At which number of layers does the band gap of SnSe (Pnma) come to 0.713 eV, within 0.007 eV? I used rev-vdW-DF2 calculations in Quantum ESPRESSO to find out. I can only run the calculation at the following settings: 1, 2, 3 and 4 layers.

A first calculation at 2 layers gives 0.814 eV.

This is above the target. To learn which way to go, I made a second run at 1 layer and obtained 0.946 eV.

The last step went the wrong way, so I ran 4 layers, on the other side. It gives 0.694 eV.

The target lies between the results at 2 layers and 4 layers, so I ran 3 layers, which lies between them. It gives 0.712 eV.

This is within the tolerance, so I ended the search here.